The biaxial strain in the (001) plane at which the mean nearest-neighbour distance of MnZn (CsCl type) comes to 2.6289 Å, within 0.0010 Å, is sought. Calculations were performed with PET-OMat-S in UPET. No settings other than -3.6, -2.4, -1.2 and 0 % were considered in the calculations.

The value obtained in the first run, at 0 %, is 2.6051 Å.
A value that was too low was obtained in the first run, which used one of the two extreme settings. The remaining candidates all lay on one side, and −1.2 % was taken next. The result was 2.6072 Å.
Since the target was approached but not reached, the setting is moved further, to −3.6 %. This gives 2.6290 Å.
This value lies within the tolerance, so the search was concluded after three runs.